Finding the biaxial strain in the (0001) plane that gives TiFe2 (P6_3/mmc) a chosen maximum atomic spin moment

For TiFe2 (P6_3/mmc), we look for the biaxial strain in the (0001) plane at which the maximum atomic spin moment comes to 0.87 μB, within 0.01 μB. Each run is a calculation with PBEsol in GPAW. Calculations are available only at the following settings: -4.5, -3, -1.5 and 0 %.

Our starting point is 0 %, which gives 0.91 μB. Since the first run already sat at one end of the range of settings and its value was too high, the remaining candidates all lie on one side of it. Of these, -1.5 % comes next, and it gives 0.87 μB. The search therefore ends after two runs, since the result is within the tolerance.